We look for a crystal with a density of 9.633 g/cm³, give or take 0.200 g/cm³, among 12 crystals that contain nickel. The density is computed for one candidate after another, with PBEsol in GPAW 26.7.0.

Below is the mean atomic mass for all candidates, known before the search starts.

```json
[
  {"candidate": "YNi2Si2", "structure": "I4/mmm", "mean atomic mass (u)": 52},
  {"candidate": "LuNi2Si2", "structure": "I4/mmm", "mean atomic mass (u)": 70},
  {"candidate": "Al2CoNi", "structure": "Cmmm", "mean atomic mass (u)": 43},
  {"candidate": "MnFeCoNi", "structure": "Pmm2", "mean atomic mass (u)": 57},
  {"candidate": "Al5NiRh2", "structure": "Pmm2", "mean atomic mass (u)": 50},
  {"candidate": "NiPO3", "structure": "R3m", "mean atomic mass (u)": 28},
  {"candidate": "NiPd2IrGe2", "structure": "P-4m2", "mean atomic mass (u)": 102},
  {"candidate": "Ni2CuMo", "structure": "Heusler", "mean atomic mass (u)": 69},
  {"candidate": "Mn2FeNi4Pt", "structure": "Pmm2", "mean atomic mass (u)": 74},
  {"candidate": "ScZrNi4Si4", "structure": "Cmmm", "mean atomic mass (u)": 48},
  {"candidate": "Co3NiSi8", "structure": "C2/m", "mean atomic mass (u)": 38},
  {"candidate": "FeNiPdRh", "structure": "Pmmm", "mean atomic mass (u)": 81}
]
```

In earlier results for crystals that contain nickel, the ones whose mean atomic mass is higher mostly have a density that is higher, so the mean atomic mass is a useful guide here. Our first calculation is for Co3NiSi8 and gives 5.032 g/cm³. That is too low, so a crystal with a higher mean atomic mass is next: Mn2FeNi4Pt, whose mean atomic mass is 74 u. It gives 10.761 g/cm³. A straight line through the last two results puts the target at a mean atomic mass of about 67 u. Of the candidates left, Ni2CuMo comes nearest (69 u), and it gives 9.669 g/cm³. So this is the one, and no further candidates need checking.